Among 9 crystals of three elements, we want one whose longitudinal speed of sound is 5.7 km/s, within 0.1 km/s. The longitudinal speed of sound is calculated for each candidate in turn, with PET-OMAD-S in UPET. From earlier calculations, the candidates have the following values of mean nearest-neighbour distance:

```
candidate          mean nearest-neighbour distance (Å)
SrGa2Au3 (P6/mmm)                                2.764
Al6Cu2Rh (P2/m)                                  2.490
YGa2N3 (P-3m1)                                   2.199
ScTaC2 (R-3m)                                    2.232
Co3PdSi4 (R3)                                    2.325
ZrTa3C4 (Pm-3m)                                  2.243
Mg4Se3S (Pm-3m)                                  2.693
Mg4AgAu3 (Im-3m)                                 2.822
Mg4TeS3 (Cm)                                     2.490
```

The choice is guided by earlier results for crystals of three elements, where a larger mean nearest-neighbour distance usually came with a lower longitudinal speed of sound.

1. We start with SrGa2Au3. Its longitudinal speed of sound is 3.3 km/s.
2. Too low. Next is Co3PdSi4, whose mean nearest-neighbour distance is smaller at 2.325 Å, and it gives 6.8 km/s.
3. Too high. Next is Al6Cu2Rh, whose mean nearest-neighbour distance is larger at 2.490 Å, and it gives 6.3 km/s.
4. Linear estimate from the last two results: a mean nearest-neighbour distance of about 2.688 Å. Among the candidates left, Mg4Se3S is closest (2.693 Å) and gives 5.7 km/s.

So this is the one, and the search ends here.